## Matching a required density within crystals of space group P6/mmm

The task is to find, among 11 crystals of space group P6/mmm, one whose density equals 3.7 g/cm³ within 0.1 g/cm³. Each candidate is calculated in turn with UPET at the PET-OMat-S level.

Each candidate is listed with its mean atomic mass, which is known beforehand.

| candidate | mean atomic mass (u) |
|---|---|
| ZrNi6Si6 | 47.1 |
| Hf4Al3 | 113.6 |
| CaTiCo10 | 56.4 |
| NaHg2 | 141.4 |
| PtGe2 | 113.4 |
| CaCu5 | 59.6 |
| LuMn6Ge2Sn4 | 86.5 |
| YAl2Ru3 | 74.3 |
| BaAl9Fe2 | 41.0 |
| LaZn3C2 | 59.8 |
| NaW3O9 | 55.3 |

For crystals of space group P6/mmm, a higher density has mostly been found together with a higher mean atomic mass in earlier results, and candidates are chosen on this basis. Starting with YAl2Ru3, the result is 7.3 g/cm³. The value exceeds the target. Next, BaAl9Fe2 is chosen for its lower mean atomic mass (41.0 u), and 3.7 g/cm³ is obtained. The crystal looked for is thus identified, its result matching the target of 3.7 g/cm³.